Which of 12 point defects in crystals that contain carbon has a change in volume per atom of 19.437 %, within 0.400 %? The change in volume per atom is calculated with PBE in CP2K, one candidate at a time.

Earlier calculations give the distance to the site's neighbours of each candidate:

```
candidate,crystal structure,defect,mean distance to neighbours (Å)
SnC,zinc blende,12.5% N,2.24
Ti4CN3,Pmmm,8.33% Cl,2.38
Si2C,P-3m1,"Sn-doped, cell of 24 atoms",2.97
VMoC,Cm,"25% Nb, +1% biaxial strain in the (11-20) plane",2.13
Hf3Al2WC2,P3m1,25% Si,2.61
TiCr3Al2C2,P3m1,16.7% Nb,2.18
Zr2Hf2C3N,C2/m,"12.5% Nb, +0.8% biaxial strain in the (10-10) plane",2.30
WMoC2,Pmm2,25% P,2.33
YNi2B2C,I4/mmm,10% Cu,2.17
Hf2SnC,P6_3/mmc,25% Zr,2.32
TaSi2C3,P3m1,"Al-doped, cell of 24 atoms",2.02
Si8Ge7C,Amm2,14.3% Sb,2.59
```

Earlier results for point defects in crystals that contain carbon show that those with a larger distance to the site's neighbours mostly have a larger change in volume per atom. This guides the choice among the candidates.

Starting with Si8Ge7C with 14.3% Sb, the result is 2.998 %. The value is too low. With a larger distance to the site's neighbours of 2.97 Å, Sn-doped Si2C is next and gives 19.386 %. This is the crystal that was looked for, and the search stops here.